Objective: a bulk modulus of 119 GPa ± 3 GPa among 8 crystals that contain indium. Method: RPBE+D3 in VASP 6.6.1, one candidate per run. Earlier calculations give the following values of mean nearest-neighbour distance for the candidates.

<table>
<tr><th>candidate</th><th>structure</th><th>mean nearest-neighbour distance (Å)</th></tr>
<tr><td>InAs</td><td>zinc blende</td><td>2.67</td></tr>
<tr><td>InB3N4</td><td>P-43m</td><td>1.72</td></tr>
<tr><td>InP</td><td>zinc blende</td><td>2.57</td></tr>
<tr><td>InSb</td><td>zinc blende</td><td>2.86</td></tr>
<tr><td>InB3As4</td><td>P-43m</td><td>2.22</td></tr>
<tr><td>InN</td><td>zinc blende</td><td>2.19</td></tr>
<tr><td>InB3Sb4</td><td>P-43m</td><td>2.41</td></tr>
<tr><td>InB3P4</td><td>P-43m</td><td>2.10</td></tr>
</table>

Earlier results for crystals that contain indium show that those with a larger mean nearest-neighbour distance mostly have a lower bulk modulus. This guides the choice of candidates. InB3Sb4 is calculated first and gives 75 GPa. Since the result is below target, InN is chosen for its smaller mean nearest-neighbour distance of 2.19 Å. It gives 114 GPa. The result is too low. InB3P4, with a smaller mean nearest-neighbour distance (2.10 Å), follows and gives 119 GPa. This crystal meets the target, and no further candidates need to be checked.